Finding a wanted formation energy among crystals of space group Amm2

Among 9 crystals of space group Amm2, I wanted to find one with a formation energy of -2.373 eV/atom, allowing 0.100 eV/atom. Rather than calculating all of them, I computed the formation energy with r2SCAN in VASP 6.6.1 for one candidate after another.

The following table summarises the mean nearest-neighbour distance of each candidate, taken from calculations carried out earlier.

| candidate | mean nearest-neighbour distance (Å) |
|---|---|
| TiPN3 | 1.694 |
| KYZr2O6 | 2.145 |
| Ti2NiPd3Ge3 | 2.534 |
| Ba3Ti2SnO9 | 2.110 |
| Si5Sn3 | 2.474 |
| Ga4SbP3 | 2.395 |
| Al3InO4 | 1.932 |
| MgSiP2O8 | 1.581 |
| TaNb5As6 | 2.625 |

For crystals of space group Amm2, previous results indicate that the formation energy is mostly higher when the mean nearest-neighbour distance is larger. This tells me which candidate to take next. The search starts with Ti2NiPd3Ge3. Its formation energy is -0.499 eV/atom. Since the value exceeds the target, the next candidate should have a smaller mean nearest-neighbour distance. I chose Al3InO4 (1.932 Å) and obtained -2.354 eV/atom. The search is over: this is the crystal that meets the target of -2.373 eV/atom.